Goal: among 10 crystals of space group Fmmm that contain manganese, find one whose Debye temperature is 394.94 K within 7.00 K. Method: PET-OMat-S calculations in UPET 0.3.1, one candidate after another. From earlier calculations, the mean nearest-neighbour distance of every candidate is already known:

\begin{tabular}{lr}
\hline
candidate & mean nearest-neighbour distance (Å) \\
\hline
Mn2Fe3Pd7 & 2.685 \\
MnFe3Co2Ni2 & 2.473 \\
Mn7FeNi8 & 2.501 \\
MnFe4Co6Ni5 & 2.475 \\
MnCo2 & 2.436 \\
Mn5Fe4Co6Ni & 2.471 \\
MnFe2 & 2.438 \\
Ti3TaMn4 & 2.594 \\
Mn2Fe3 & 2.428 \\
Mn2Fe3Co7 & 2.442 \\
\hline
\end{tabular}

The choice is guided by earlier results for crystals of space group Fmmm that contain manganese. In these, the crystals with a larger mean nearest-neighbour distance mostly have a lower Debye temperature.

Candidate 1 is Mn5Fe4Co6Ni, with a calculated Debye temperature of 512.43 K. To lower the result, we choose a larger mean nearest-neighbour distance. The candidate Ti3TaMn4 (2.594 Å) gives 393.78 K. This matches the target of 394.94 K within the tolerance, so this crystal is the one we are looking for.